## Which of the films that contain silicon has the wanted electron affinity

Goal: which of 13 films that contain silicon has an electron affinity of 3.81 eV, within 0.10 eV? Electron affinity calculated one candidate at a time, with PBE in VASP 6.6.1.

Each candidate already has a calculated band gap. The values are below.

| candidate | crystal structure | film | band gap (eV) |
|---|---|---|---|
| Sc2TiSiO7(010) | Cm | 4.4 Å | 3.104 |
| Si3GeSn2(010) | Cm | 4.1 Å, H-capped | 1.809 |
| MgSiN2(11-20) | R3m | 9.3 Å | 1.538 |
| Si3GeO8(100) | Cmmm | 9.1 Å | 2.861 |
| Lu2Si3N4O3(100) | P-42_1m | 3.8 Å | 2.405 |
| Si5SnC6(10-10) | P31m | 4.8 Å | 0.228 |
| SiGeN2O(010) | Cm | 9.0 Å | 1.737 |
| TiSi2O6(001) | C2/c | 5.0 Å | 0.547 |
| SrAl2Si2(11-20) | P-3m1 | 8.4 Å | 0.474 |
| SnSiO4(100) | Pmn2_1 | 7.5 Å | 0.462 |
| Si2GeSn3(010) | Imm2 | 4.3 Å, H-capped | 0.603 |
| Si2Ge(001) | C2/c | 16.2 Å, H-capped | 0.631 |
| ZnSiP2(11-20) | P3m1 | 3.8 Å | 1.540 |

We pick using a trend seen before in films that contain silicon. Those with a larger band gap mostly have a smaller electron affinity. The trend is not assumed beyond films that contain silicon. Began with MgSiN2(11-20), which gives 3.20 eV. Under target, so smaller band gap next. Candidate Si2Ge(001), band gap 0.631 eV. Result: 3.80 eV. This is the crystal we were looking for. The search ends.